The aim here is to find the strain along [0001] under uniaxial stress at which the Fermi velocity of GaAgTeSe (P3m1) reaches 6.30 ×10⁵ m/s, within 0.01 ×10⁵ m/s. Calculations with PBE+D3(BJ) in GPAW provide the answer. All values refer to crystal structures that were relaxed beforehand with PBEsol. Because runs can only be performed at -2.4, -1.6, -0.8 and 0 %, the question comes down to choosing among these settings.

The first run, at -2.4 %, gives 6.22 ×10⁵ m/s. The search began at the edge of the range, where the result turned out too low. That narrowed the options to settings on one side only, and the following run, with -0.8 %, gives 6.29 ×10⁵ m/s. That falls inside the tolerance, which brings the search to a close.